### Crystals that contain germanium: identification of a crystal with a specified minimum direct gap

Calculations with WC in GPAW 26.7.0 were performed for one candidate at a time, to identify which of 9 crystals that contain germanium has a minimum direct gap of 1.244 eV within 0.200 eV. Prior to these calculations, the crystal structures were relaxed with HSE06. Each candidate is listed below with its mean atomic mass, which was available before the search.

| candidate | structure | mean atomic mass (u) |
|---|---|---|
| SiGeO4 | P2_1 | 27 |
| GeS2 | I-42d | 46 |
| SrGeF6 | Fm-3m | 34 |
| Ge2Bi2Te5 | Cm | 133 |
| SiGeO4 | I-4 | 27 |
| Nb2Co2SiGe | P-4m2 | 67 |
| ZnGeP2 | I-42d | 50 |
| CaGe2O5 | C2/c | 33 |
| In2Ge2O7 | C2/m | 44 |

For crystals that contain germanium, earlier results indicate that the minimum direct gap tends to be smaller when the mean atomic mass is higher. This was used to select the next candidate.

The calculation for In2Ge2O7, taken first, yields 2.069 eV. The result is too high. The next candidate, ZnGeP2, has a higher mean atomic mass (50 u) and gives 1.294 eV. With 1.294 eV, ZnGeP2 satisfies the target of 1.244 eV. In total, two runs were made.